## A crystal with a set transverse speed of sound among crystals that contain bismuth

Search among 12 crystals that contain bismuth for a transverse speed of sound of 3.12 km/s within 0.08 km/s, calculating one candidate at a time with MACE-MPA-0 in MACE 0.3.16. Volume per atom for each candidate, from earlier calculations:

\begin{tabular}{lrr}
\hline
candidate & structure & volume per atom (Å³) \\
\hline
Cd3BiO8 & R-3m & 18.76 \\
Zr5Bi3Sb & P6\_3/mcm & 23.36 \\
Sr2VBiO6 & P4/mmm & 14.53 \\
GaAg2BiO4 & P-3m1 & 15.50 \\
TaBi2SbO8 & Immm & 14.68 \\
NaZr2BiO6 & R3 & 14.23 \\
NaSn2BiO6 & C2/m & 16.92 \\
BaNaTiBiO6 & F-43m & 13.88 \\
KSn2BiO6 & C2/m & 18.62 \\
AuPdSnBi & P3m1 & 23.48 \\
BiSb6As & R3m & 31.92 \\
Sr2FeBiO6 & Fm-3m & 13.86 \\
\hline
\end{tabular}

The choice is guided by earlier results for crystals that contain bismuth: where the volume per atom is larger, the transverse speed of sound is mostly lower.

KSn2BiO6 first: 2.30 km/s. The result is too low, so BaNaTiBiO6 follows, its volume per atom smaller at 13.88 Å³. Result 3.48 km/s. Linear estimate from the last two results: volume per atom about 15.33 Å³. Closest remaining is GaAg2BiO4, at 15.50 Å³, giving 1.74 km/s. The last two results, joined by a straight line, reach the target at a volume per atom of approximately 14.22 Å³. The next candidate is therefore NaZr2BiO6 (14.23 Å³), giving 3.08 km/s. This crystal lies within tolerance of the target, and the search is complete.